This section determines the thickness of a film with (001) faces for which the electron affinity of CaMgSi (Pnma) is 2.531 eV within 0.002 eV. All runs use PBEsol in GPAW. Runs are available at 4.1, 8.2, 12.4 and 16.5 Å and at no intermediate or further settings.

A first run at 8.2 Å results in 2.478 eV. The value is below the target, and the direction of change is not yet known, so a second run is done at 12.4 Å, giving 2.527 eV. The direction was right, but a larger step is needed. At 16.5 Å, the result is 2.531 eV. This meets the target within the tolerance. The search stops here, with three runs made in total.